### Finding the pressure that gives Al2GaInN4 (P4/mmm) a set band gap

GPAW calculations with HSE06@PBE guide the search. The target is a band gap of 2.602 eV for Al2GaInN4 (P4/mmm), within 0.010 eV. We vary the pressure. All structures are first relaxed with PBEsol. Only then do we compute the values. Only a fixed set of settings is available: 0, 2, 4 and 8 GPa.

The search starts at 0 GPa, with a result of 2.381 eV. With the first run placed at the extreme end of the range and its result too low, the search could only move in one direction. 2 GPa was therefore tried next, giving 2.440 eV.

Fit a straight line to the last two points. It predicts the target at about 7.5 GPa. At 8 GPa, the nearest setting, we obtain 2.605 eV. This lies within the tolerance of the target, so the search ends.